### Tuning the band gap of Li2MgSi2O6 (R-3) by pressure

To determine the pressure that gives Li2MgSi2O6 (R-3) a band gap of 8.31 eV (within 0.04 eV), I performed calculations with HSE06@PBE in GPAW. The atomic positions and cell shapes are those obtained by an earlier relaxation with PBE. The available data are limited to the settings 0, 3, 6, 9 and 12 GPa.

The first run, at 12 GPa, gives 8.64 eV. I began at one end of the range of settings, and the result there was too high. All remaining candidates lie on the opposite side, so the second run uses 9 GPa. It gives 8.44 eV. From the last two runs, a linear estimate puts the target at roughly 7.1 GPa. At 6 GPa, the nearest available setting, the result is 8.23 eV. Between 6 GPa and 9 GPa, which are adjacent among the available settings, the result passes through 8.31 eV, but neither setting gives a value within the tolerance. I therefore report 6 GPa as the closest, with 8.23 eV. Linear interpolation places the target at about 7.1 GPa.